# A search over the share of Cs replaced by Rb for the lattice parameter a of CsSnBr3 (cubic perovskite)

The target is a lattice parameter a of 8.3039 Å for CsSnBr3 (cubic perovskite), with a tolerance of 0.0020 Å, and the setting to be varied is the share of Cs replaced by Rb. The calculations are done with PBE in VASP. The calculations are possible at the settings 0, 33.3, 66.7 and 100 % and at no others.

Starting at 33.3 %, the calculation returns 8.3236 Å. With the value above the target and only one run available, it is not clear in which direction to proceed, so the setting is tried at 100 % as well. This gives 8.2971 Å. The target lies between the results at 33.3 % and 100 %, so the next run is made at 66.7 %, between the two. It gives 8.3040 Å. This result lies close enough to the target, so no further runs are needed. An interpolation between the calculated points suggests that the value of 8.3039 Å itself corresponds to about 67.2 %.